Among 13 crystals of space group I-4 that contain nitrogen, a crystal with an effective electron mass of 0.476 mₑ, within 0.020 mₑ, is sought. Each effective electron mass comes from an r2SCAN calculation in VASP, done one candidate after another. Earlier calculations give the minimum direct gap for each candidate, as listed below.

```
candidate  minimum direct gap (eV)
AlIn2BN4                      1.87
Al4As2PN                      1.33
YGa2InN4                      1.92
HfGe5N8                       1.88
HfSi5N8                       4.04
ScZn2PN4                      3.56
HfSn5N8                       0.77
ScAlIn2N4                     2.29
Zn2AlPN4                      4.03
ZrSi4GeN8                     2.95
AlIn2AsN4                     0.81
YScGa2N4                      3.16
AlGaIn2N4                     1.36
```

In earlier results for crystals of space group I-4 that contain nitrogen, crystals with a larger minimum direct gap mostly show a larger effective electron mass, and the candidates are chosen accordingly.

Starting with HfGe5N8, the effective electron mass comes out as 0.234 mₑ. Too low. Next comes YScGa2N4, whose minimum direct gap is larger at 3.16 eV, and it gives 0.574 mₑ. The last two results, joined by a straight line, suggest a minimum direct gap near 2.79 eV. Next is ZrSi4GeN8 (2.95 eV), the closest remaining, with 0.495 mₑ. With the target of 0.476 mₑ met within the tolerance, this crystal is the one that was looked for.